Search among crystals that contain sodium for a target volume per atom

Goal: find among 16 crystals that contain sodium a crystal whose volume per atom is 15.6 Å³, within 0.4 Å³. Each candidate was calculated separately with PBEsol in GPAW 26.7.0.

For each candidate, the mean atomic mass was known beforehand:

```
candidate	mean atomic mass (u)
NaAg2PS4 (I-42m)	50
NaIn3 (Cu3Au type)	92
NaLi2Sb (P6_3mc)	40
NaAgICl (P4/mmm)	73
K3NaSe2O6 (P-3)	33
Na2LiSb (P6_3mc)	44
NaCuB2Te4 (I422)	77
Na2Cd3Se2S2 (Cmm2)	67
NaLaSn2O6 (P4/mmm)	50
Na3AsSe4 (I-43m)	57
KNa2N9 (C2/m)	18
Rb2NaInF6 (Fm-3m)	42
NaCu3Ag2Cl6 (P31m)	54
Na4Li2CdBr8 (I4/mmm)	57
NaLiTe2 (P6_3/mmc)	71
Na3AsS4 (P-42_1c)	34
```

Earlier results had shown that, for crystals that contain sodium, the mean atomic mass and volume per atom mostly rise together, a higher mean atomic mass going with a larger volume per atom. This informed the choice.

We started with Na2LiSb, which gave 25.8 Å³.

Too high. The next candidate, KNa2N9, had a lower mean atomic mass of 18 u and came out at 15.9 Å³.

The result was within the tolerance, and the search ended with this crystal.